The aim is to find which of 10 crystals of space group R-3 has a refractive index of 1.963, within 0.050. The refractive index is calculated for one candidate at a time with PBEsol in VASP. The minimum direct gap of each candidate, known from earlier calculations, is listed in the following table.

| candidate | minimum direct gap (eV) |
|---|---|
| MgHfSe3 | 1.687 |
| NaSbO3 | 2.936 |
| RbAsF6 | 5.207 |
| KTaO3 | 4.618 |
| CsBrF6 | 4.026 |
| Li8HfO6 | 5.671 |
| TaNbAg2O6 | 1.477 |
| LiSbF6 | 5.008 |
| CsAlC2O6 | 4.788 |
| LaZn2SbO6 | 2.764 |

For crystals of space group R-3, a larger minimum direct gap has in earlier results usually been accompanied by a lower refractive index. The next candidate was selected accordingly.

The first calculation, for TaNbAg2O6, yields a refractive index of 2.780.

Since the result is too high, NaSbO3 is chosen next for its larger minimum direct gap of 2.936 eV. Its calculated value is 1.819.

The straight line through the two latest results indicates a minimum direct gap of about 2.717 eV. Among those left, LaZn2SbO6, at 2.764 eV, is nearest. It yields 2.027.

The search ended without a result. On the evidence of the computed values and the rule that guided the selection, the sought crystal would have a minimum direct gap between 2.764 eV and 2.936 eV, but none of the remaining untried candidates falls within that range. The closest value obtained was that of LaZn2SbO6, at 2.027.